# A target refractive index and where to find it among crystals of space group R-3m

Here 12 crystals of space group R-3m are checked one at a time for a refractive index of 1.74, to within 0.04, using PBEsol in VASP.

From earlier calculations, we already know the band gap of every candidate. The table lists them.

| candidate | band gap (eV) |
|---|---|
| Na4TlBrCl4 | 3.41 |
| Sn2SO3 | 1.84 |
| KInS2 | 1.95 |
| KHF2 | 6.71 |
| LiInS2 | 1.62 |
| YAgS2 | 1.85 |
| NaInS2 | 1.79 |
| ZnCdC2N4 | 2.13 |
| B6O | 1.82 |
| BaSrF4 | 6.69 |
| Sc3Zn2GaO8 | 2.91 |
| BiOF | 2.92 |

For crystals of space group R-3m, the band gap and the refractive index have mostly moved in opposite directions in earlier results. So we pick candidates with that in mind. The first candidate is Sn2SO3. Its refractive index comes out at 2.16. The result is too high. We move to Na4TlBrCl4, whose band gap is larger at 3.41 eV, and get 1.75. This crystal meets the target, and we stop.